Question: which biaxial strain in the (001) plane gives BaSrTi2O6 (P4mm) a band gap of 3.972 eV, to within 0.010 eV? Runs with VASP 6.6.1 at the PBE0 level settle it. These calculations use structures relaxed with PBEsol. The calculations are limited to -1.5, 0, +1.5 and +3 %.

The first run, at 0 %, gives 4.061 eV. This exceeds the target, but a single run cannot show the direction. At −1.5 %, the second run yields 4.138 eV. A linear estimate from the last two runs puts the target at about +1.7 %, so we run the closest setting, +1.5 %, and get 3.969 eV. The target, 3.972 eV, is met within tolerance, and the search ends.

The table lists every run above in order.

```
strain (%)	band gap (eV)
0	4.061
-1.5	4.138
1.5	3.969
```